Searching crystals with the bcc structure for a target density of states near the Fermi level

The aim was to find, among 14 crystals with the bcc structure, a crystal whose density of states near the Fermi level equals 0.60 states/eV per atom to within 0.06 states/eV per atom. Each candidate was calculated in turn using LDA in Quantum ESPRESSO. Prior calculations have established the mean nearest-neighbour distance of all the candidates, and we summarise them as follows.

| candidate | mean nearest-neighbour distance (Å) |
|---|---|
| In | 3.1644 |
| Ta | 2.8159 |
| Ti | 2.7420 |
| Tl | 3.2798 |
| W | 2.7121 |
| Sn | 3.2039 |
| Cr | 2.4163 |
| Ag | 2.7577 |
| Mg | 3.0332 |
| Mo | 2.6933 |
| Rh | 2.6076 |
| Ru | 2.5974 |
| Fe | 2.3837 |
| Al | 2.7642 |

For crystals with the bcc structure, previous calculations indicate that those with a larger mean nearest-neighbour distance mostly have a lower density of states near the Fermi level, and the next candidate was chosen on this basis.

1. We began with W, for which the density of states near the Fermi level was calculated to be 0.47 states/eV per atom.
2. The result lies below the target. The next candidate, Mo, has a smaller mean nearest-neighbour distance (2.6933 Å) and gave 0.62 states/eV per atom.

This crystal thus satisfies the target of 0.60 states/eV per atom and concludes the search.